The task is to find the thickness of a hydrogen-capped film with (110) faces at which SiC (zinc blende) has a band gap of 1.72 eV, within 0.04 eV. The calculations use PBEsol in GPAW. The structures were relaxed with PBE before these calculations. Runs are possible only at 6.2, 9.2, 12.3 and 15.4 Å.

The first run, at 6.2 Å, gives 2.35 eV. The first run used an end setting. Its result is too high. So the remaining candidates all lie on one side. The run at 9.2 Å comes next. It yields 1.91 eV.

The value moved the right way but is still short of the target. Going on to 15.4 Å gives 1.57 eV. The target is bracketed by the runs at 9.2 Å and 15.4 Å. A run in between, at 12.3 Å, gives 1.70 eV. This meets the target of 1.72 eV. The search took four runs.